## Selecting a crystal by band gap from crystals that contain scandium

This search looks for a crystal with a band gap of 1.788 eV, within 0.100 eV, among 12 crystals that contain scandium. Each candidate in turn gets a PBEsol calculation in the unnamed code. The table below collects the mean nearest-neighbour distance of the candidates from earlier calculations.

| candidate | mean nearest-neighbour distance (Å) |
|---|---|
| ScTaC2 (R-3m) | 2.2319 |
| YSc2AlN4 (I4/mmm) | 2.1401 |
| Sc2AlN3 (C2/c) | 2.1239 |
| ScVMo2 (P2/m) | 2.6466 |
| ScGa2N3 (Imm2) | 1.9704 |
| ScZnAu6 (P4/mmm) | 2.8731 |
| Y3Sc2InN6 (C2/m) | 2.2849 |
| Sc2O3 (P-3m1) | 2.0920 |
| ScAlAsN (P3m1) | 2.0771 |
| ScCu2N2Cl (P-6m2) | 2.0774 |
| YScTa2O8 (Cm) | 1.9659 |
| ScSi (Cmcm) | 2.5825 |

For crystals that contain scandium, earlier results indicate that the mean nearest-neighbour distance and the band gap mostly move in opposite directions. The search therefore picks candidates by their mean nearest-neighbour distance.

1. For the first candidate, ScVMo2, the calculation yields a band gap of 0.000 eV.
2. To bring the result up toward the target, we choose a smaller mean nearest-neighbour distance: Y3Sc2InN6 with 2.2849 Å, giving 0.598 eV.
3. The result lies below the target. We move to a smaller mean nearest-neighbour distance and take ScAlAsN (2.0771 Å), which yields 0.788 eV.
4. This is too low, so the next candidate has a smaller mean nearest-neighbour distance: YScTa2O8, at 1.9659 Å. It gives 3.695 eV.
5. Since the value is too high, the next choice is ScGa2N3, with a larger mean nearest-neighbour distance of 1.9704 Å. The calculation returns 2.404 eV.

This concludes the search with no crystal found. The data collected so far, together with the rule that steers the search, require mean nearest-neighbour distance between 1.9704 Å and 2.0771 Å for a crystal at 1.788 eV. None of the remaining candidates meets this condition. The closest case is that of ScGa2N3, at 2.404 eV, and the search stops after five runs.